Search over thickness of a film with (110) faces for a target electron affinity of GaP (zinc blende)

This section determines the thickness of a film with (110) faces for which GaP (zinc blende) has an electron affinity of 4.217 eV, with a tolerance of 0.008 eV. The calculations were done with the unnamed plane-wave code at the r2SCAN+rVV10 level. Settings other than 3.9, 7.8, 11.7 and 15.6 Å cannot be run.

The search starts at 11.7 Å, with a result of 4.201 eV. The value is too low, and the direction of change is not yet known, so a second run is made at 3.9 Å, giving 3.699 eV. The previous step led away from the target, so 15.6 Å, on the other side, is tried next. The result is 4.221 eV. This is within the tolerance, and the search ends.